Here 11 sheets that contain tin are checked one at a time for a minimum direct gap of 0.452 eV, to within 0.050 eV, using PBE+D3(BJ) in VASP.

We have the mean nearest-neighbour distance for all candidates from earlier calculations. They are listed here.

```
candidate                       form  mean nearest-neighbour distance (Å)
HfSnS4                  single layer                               2.5513
GeSn3Se7S                   2 layers                               2.6303
SnPbO2                      3 layers                               2.2790
Zr2HfSnS8               single layer                               2.5406
ZrSn2S6                 single layer                               2.5682
ZnSn3O4                 single layer                               2.1060
Hf2Sn2Se5S3             single layer                               2.6130
TiSn3Se8                    2 layers                               2.6254
GeSnS4                      2 layers                               2.4611
SnSe2        turned 180°, Se over Se                               2.7269
CdSn5O6                 single layer                               2.1893
```

In earlier results for sheets that contain tin, the minimum direct gap was mostly smaller where the mean nearest-neighbour distance was larger. This helps decide which candidate to try.

The search opens with GeSnS4, whose minimum direct gap is 1.131 eV. The result is too high. We move to GeSn3Se7S, whose mean nearest-neighbour distance is larger at 2.6303 Å, and get 0.430 eV. This is the one. No further candidates are needed.